The question is which of 11 films that contain antimony has an ionisation energy of 4.98 eV, within 0.02 eV. The ionisation energy is calculated with PBE in GPAW, one candidate at a time.

Earlier calculations give the mean nearest-neighbour distance for each candidate, as shown below.

```
candidate         crystal structure    film  mean nearest-neighbour distance (Å)
Ga3SbAs2(100)                 I-4m2   4.2 Å                               2.4804
GaSb(001)                      Pa-3   7.5 Å                               2.6586
In2SbAs(11-20)                 P3m1   9.0 Å                               2.7002
In3SbAsP(010)                    Cm   6.6 Å                               2.6362
NaZnSb(100)                  P4/nmm   6.7 Å                               2.8388
Al2SbAs(11-20)                  R3m  10.6 Å                               2.5218
CuSbSe2(010)                   Pnma   6.1 Å                               2.4354
Al2Ga2InSb5(100)               Imm2   4.5 Å                               2.6614
AlInBiSb(11-20)                 R3m   4.6 Å                               2.7300
GaIn2Sb2As(010)                Imm2  20.2 Å                               2.6613
AlInSbP(11-20)                 P3m1   6.4 Å                               2.5134
```

In earlier results for films that contain antimony, the ionisation energy mostly falls as the mean nearest-neighbour distance rises, and this relation guided which candidate came next.

The search begins with AlInBiSb(11-20), which gives 4.74 eV. The value being too low, the search turns to GaSb(001), which has a smaller mean nearest-neighbour distance (2.6586 Å). Its calculated value is 4.40 eV. With GaSb(001), the result moved away from the target despite the rule of thumb, a sign that the mean nearest-neighbour distance does not account for everything. Since the value falls short of the target, the next candidate is AlInSbP(11-20), whose mean nearest-neighbour distance is smaller at 2.5134 Å. Its result is 4.93 eV. From the last two results, a linear estimate points to a mean nearest-neighbour distance of about 2.4997 Å. Among the crystals not yet calculated, Ga3SbAs2(100) lies nearest, at 2.4804 Å, and gives 4.90 eV. Against the general tendency, Ga3SbAs2(100) lies further from the target, indicating that other factors besides the mean nearest-neighbour distance play a part. As the value is below the target, CuSbSe2(010) is chosen next for its smaller mean nearest-neighbour distance of 2.4354 Å, and it gives 4.96 eV. This crystal is therefore the one that was sought, and the search ended there.